## Band gap across crystals that contain nitrogen and the search for a target value

Which of these 10 crystals that contain nitrogen has a band gap of 4.3 eV, within 0.2 eV? To find out, I calculate the band gap for one candidate at a time with LDA in GPAW. The relaxation of the structures was done separately, with PBEsol, before these calculations.

For every candidate the mean atomic mass is already available, as shown in the following table.

| candidate | structure | mean atomic mass (u) |
|---|---|---|
| Ga3AlN4 | Pm | 36.5 |
| ScGa4InN6 | Cm | 43.6 |
| ScAlN2 | C2/m | 25.0 |
| InAlN2 | P-4m2 | 42.5 |
| Sc2AlGa3P5N | P31m | 41.2 |
| Zr2NbN3 | P-3m1 | 52.9 |
| NaCNO | R3m | 16.3 |
| MgBe2N2 | P-3m1 | 14.1 |
| Al2GaInN4 | Pm | 36.8 |
| Al3Ga4P3N4 | Cm | 36.3 |

Among crystals that contain nitrogen, a higher mean atomic mass has mostly gone with a smaller band gap in earlier results. That helped decide which candidate to try.

1. The first candidate was Zr2NbN3, with a band gap of 0.0 eV.
2. The value is too low, so the next choice was NaCNO, whose mean atomic mass is lower at 16.3 u. It came out at 4.2 eV.

That matches the target of 4.3 eV within the tolerance, so this is the crystal I was looking for. It took two runs to find it.